Aim: find the share of Cl replaced by I at which NaCl (rock salt) has a lattice parameter a of 6.15 Å, within 0.04 Å, using PBE in VASP 6.6.1. Settings are limited to 0, 25, 50, 75 and 100 %.

At 25 %, the first run gives 5.95 Å.

This is below the target. With a single run the direction is unclear, so 50 % is tried next: 6.17 Å.

This is within tolerance of the target, so the search ends.